### Choice of biaxial strain in the (0001) plane for a target density of AlGa3P4 (R3m)

Target: a density of 3.530 g/cm³ for AlGa3P4 (R3m), within 0.007 g/cm³. The biaxial strain in the (0001) plane is varied, and each run is calculated with SevenNet-0 in SevenNet. Calculations are available only at -1.2, 0, +1.2 and +2.4 %.

The run at 0 % comes first and gives 3.580 g/cm³. As the value is too high and stretching a crystal usually lowers its density, the next run uses +1.2 %. The result is 3.532 g/cm³. With the target of 3.530 g/cm³ met within tolerance, no further run is needed. The search took two runs.